Biaxial strain in the (0001) plane as a control on the in-plane stress of GaAlN2 (P3m1)

Our target is an in-plane stress of 1.831 GPa for GaAlN2 (P3m1), within 0.400 GPa. We vary the biaxial strain in the (0001) plane and calculate each setting with PBEsol in Quantum ESPRESSO. Here the calculation accepts only a few settings, namely -1, -0.5, +0.5 and +1 %.

We start with -0.5 % and obtain -2.344 GPa.

The last value is too low, and more stretching needs more tensile stress. So we step to +0.5 %, where the calculation returns 2.107 GPa. This result meets the target within the tolerance, and the search ends.